### Target density of states near the Fermi level of VNiPt (Pmmm) and the biaxial strain in the (001) plane that yields it

For VNiPt (Pmmm), we vary the biaxial strain in the (001) plane until the density of states near the Fermi level matches 0.89 states/eV per atom within 0.01 states/eV per atom. All runs use PBE in CP2K 2026.2. The crystal structures come from a prior relaxation with PBEsol. The available settings are limited to -3, -1.5, 0, +1.5 and +3 %.

Our starting point is +1.5 %, with a result of 0.84 states/eV per atom.
This is too low, and a single run does not show which way to go, so we add a run at 0 %. It gives 0.80 states/eV per atom.
From a straight line through the two most recent runs, the target lies at roughly +3.4 %. At +3 %, the closest available setting, we find 0.89 states/eV per atom.
This lies within the tolerance of the target, and the search ends here.